### Finding the biaxial strain in the (001) plane that sets the band gap of TiO2 (I4_1/amd)

We wish to know the biaxial strain in the (001) plane at which the band gap of TiO2 (I4_1/amd) comes to 2.38 eV, give or take 0.02 eV. Calculations with PBEsol, carried out in CP2K, will settle the question. The settings at which a run can be made are -3, -2, -1 and 0 %, and none besides.

Starting at 0 %, the result is 2.03 eV. With the first run made at a limit of the range and its value too low, settings on only one side are left for consideration. -2 % is selected next. The result is 2.26 eV. From a linear estimate, about -3.0 % should hit the target. The closest available setting is -3 %, and its result is 2.39 eV. This meets the target of 2.38 eV within the tolerance, and the search ends after three runs.